Which of 16 crystals of three elements has a density of states near the Fermi level of 0.393 states/eV per atom, within 0.020 states/eV per atom? The density of states near the Fermi level is calculated for one candidate at a time with LAK in VASP. Each crystal structure had been relaxed with rev-vdW-DF2 beforehand.

The table below gives the known mean atomic mass of every candidate.

| candidate | mean atomic mass (u) |
|---|---|
| ReWSe4 (P-6m2) | 114.3 |
| Si3SnC2 (P3m1) | 37.8 |
| CrPtS4 (P2/m) | 62.6 |
| WSn2Se6 (C2/m) | 99.5 |
| SiSn6C3 (R3m) | 77.6 |
| CrFeBr4 (Cm) | 71.2 |
| TaWSe4 (P-6m2) | 113.4 |
| AlBAs2 (C2/m) | 46.9 |
| AuBiH4 (Cmmm) | 68.3 |
| B2AsN (P-3m1) | 27.6 |
| ReSnTe4 (P3m1) | 135.9 |
| Re2Te3Se (P3m1) | 139.0 |
| ReMoS4 (P-6m2) | 68.4 |
| BSbN2 (C2/m) | 40.1 |
| TaFeTe4 (P2/m) | 124.5 |
| NbWTe4 (P-6m2) | 131.2 |

For crystals of three elements, previous calculations show a trend: the mean atomic mass and the density of states near the Fermi level mostly rise together. A higher mean atomic mass therefore suggests a higher density of states near the Fermi level. The calculation for ReSnTe4, the first candidate, gives 0.775 states/eV per atom. To lower the result, we choose CrPtS4, whose mean atomic mass of 62.6 u is lower. The calculation gives 0.370 states/eV per atom. Based on a straight line through the last two values, the target lies at a mean atomic mass of approximately 66.8 u. The closest candidate not yet calculated is AuBiH4, at 68.3 u, and its result is 0.185 states/eV per atom. For AuBiH4 the value went the wrong way, although the rule of thumb suggested otherwise. The mean atomic mass alone does not decide the outcome. To raise the result, we choose TaWSe4, whose mean atomic mass of 113.4 u is higher. The calculation gives 0.396 states/eV per atom. That settles the search: this crystal is the one wanted.